Among 10 crystals that contain tellurium, the one with a maximum atomic spin moment of 2.9 μB, within 0.1 μB, is sought. The maximum atomic spin moment is calculated for one candidate at a time with RPBE in GPAW 26.7.0. Prior to these calculations, all structures had been relaxed with PBEsol.

The density of states near the Fermi level of each candidate, known from earlier calculations, is listed in the following table.

| candidate | structure | DOS within 0.2 eV of the Fermi level (states/eV per atom) |
|---|---|---|
| Sr2TiVTe6 | P-3m1 | 0.8 |
| CrFeTe2 | P-3m1 | 0.4 |
| VAgTe2 | R-3m | 0.9 |
| CeTe | rock salt | 3.9 |
| Sr2TiMnTe6 | P-3m1 | 0.6 |
| VCuTeSe | Pmm2 | 0.4 |
| LiFeAgTe2 | C2/m | 0.7 |
| Sr2TiCrTe6 | P-3m1 | 0.6 |
| Co3Sn2TeSe | R3m | 0.6 |
| MnCu2SnTe4 | I-42m | 0.3 |

For crystals that contain tellurium, a higher density of states near the Fermi level has been found in earlier results to go mostly with a smaller maximum atomic spin moment, and the selection was guided accordingly.

The calculation for Co3Sn2TeSe, chosen as the first candidate, gives 0.3 μB. A crystal with a lower density of states near the Fermi level is required because the result lies below the target. MnCu2SnTe4, with a density of states near the Fermi level of 0.3 states/eV per atom, is calculated next and gives 3.9 μB. As the value exceeds the target, a candidate with a higher density of states near the Fermi level is chosen, namely CrFeTe2 (0.4 states/eV per atom), which yields 2.9 μB. This is within the tolerance of the target, 2.9 μB, and this crystal is therefore identified as the one sought. The search ended after three runs.